## Locating a given elastic constant C13 among crystals of space group I4/mcm

The aim is to identify, among 11 crystals of space group I4/mcm, a crystal whose elastic constant C13 is 193.9 GPa to within 6.0 GPa. Candidates are calculated one after another with r2SCAN using the unnamed plane-wave code. Each candidate's formation energy has already been calculated. The values are given in the table below.

| candidate | formation energy (eV/atom) |
|---|---|
| Th2AlH4 | -0.513 |
| RuGe2 | -0.085 |
| InRuSn4 | 0.022 |
| Ta2Co | -0.186 |
| CoMo2 | 0.118 |
| Th2InH4 | -0.558 |
| Ta2Ni | -0.248 |
| CoGe2 | 0.050 |
| RuSn2 | -0.095 |
| Th2GaH4 | -0.591 |
| CuIr2 | 0.408 |

The choice of candidate is guided by earlier results for crystals of space group I4/mcm: where the formation energy is higher, the elastic constant C13 is mostly higher as well. For CoGe2, the first crystal calculated, the elastic constant C13 is 82.0 GPa. This result is too low. A crystal with a higher formation energy is therefore next. This is CuIr2, with a formation energy of 0.408 eV/atom. It gives 219.0 GPa. The value is above the target. Next comes a crystal with a lower formation energy: CoMo2, at 0.118 eV/atom. Its result is 190.0 GPa. With this result the target of 193.9 GPa is met within the tolerance, and this crystal is therefore the answer.